The task is to find, among 11 molybdenum-doped crystals that contain nitrogen, one with a change in volume per atom of -1.33 % ± 0.07 %. Candidates are calculated one after another with PBEsol in VASP. Earlier calculations give the distance to the site's neighbours for every candidate, as the following table shows.

```
candidate  crystal structure                      defect  mean distance to neighbours (Å)
TaNbN                   P3m1  Mo-doped, cell of 27 atoms                             2.15
Ta2NbN3                   P3  Mo-doped, cell of 36 atoms                             2.01
ZrTiN2                  R-3m  Mo-doped, cell of 28 atoms                             2.20
Zr2InN              P6_3/mmc  Mo-doped, cell of 32 atoms                             2.22
Ti3CrN4                Pm-3m  Mo-doped, cell of 32 atoms                             2.16
Hf4CN3                  Cmmm  Mo-doped, cell of 32 atoms                             2.27
ZrTiCN                P4/mmm  Mo-doped, cell of 32 atoms                             2.28
Zr2CN                   R-3m  Mo-doped, cell of 28 atoms                             2.28
TiN                rock salt  Mo-doped, cell of 32 atoms                             2.14
ZrHf2CN2              I4/mmm  Mo-doped, cell of 30 atoms                             2.26
Hf2NbCN2                P3m1  Mo-doped, cell of 24 atoms                             2.26
```

Earlier results for molybdenum-doped crystals that contain nitrogen show that those with a larger distance to the site's neighbours mostly have a smaller change in volume per atom. This guides the choice of the next candidate.

1. The first candidate is Mo-doped ZrTiN2, with a change in volume per atom of 0.20 %.
2. Because the last result exceeds the target, Mo-doped Zr2CN is taken next for its larger distance to the site's neighbours of 2.28 Å. Its result is -1.37 %.

This value satisfies the tolerance, and the search among the crystals stops with this one.